Finding the share of Ga replaced by Sc at which ZnGa2O4 (spinel) reaches a target effective electron mass

Here the share of Ga replaced by Sc is varied until the effective electron mass of ZnGa2O4 (spinel) comes to 0.476 mₑ, allowing 0.010 mₑ either way. Each run is an r2SCAN+D3(BJ) calculation in the unnamed code. The set of settings is fixed at 25, 50, 75 and 100 %, and runs outside that set are not possible.

A first run at 75 % comes out at 0.348 mₑ. Since the result is too low and a single run cannot tell the direction, I checked 25 % as well. The result there is 0.288 mₑ. Since the value moved away from the target, the next run is at 100 %, in the opposite direction. It gives 0.479 mₑ. That falls within the tolerance around the target, which ends the search.